LDA calculations in CP2K are used to find at which biaxial strain in the (11-20) plane the density of InAs (wurtzite) equals 5.77 g/cm³, within 0.01 g/cm³. The accessible settings are limited to -1, -0.5, 0, +0.5 and +1 %, and no intermediate values can be run.

The first run, at 0 %, gives 5.70 g/cm³. Because stretching a crystal usually lowers its density, a value that is too low indicates which side to search next. The choice is -0.5 %, giving 5.74 g/cm³. Drawing a straight line through the last two results points to about -0.87 %. At -1 %, the nearest setting available, the result is 5.77 g/cm³. The search is complete, since this value is within the tolerance.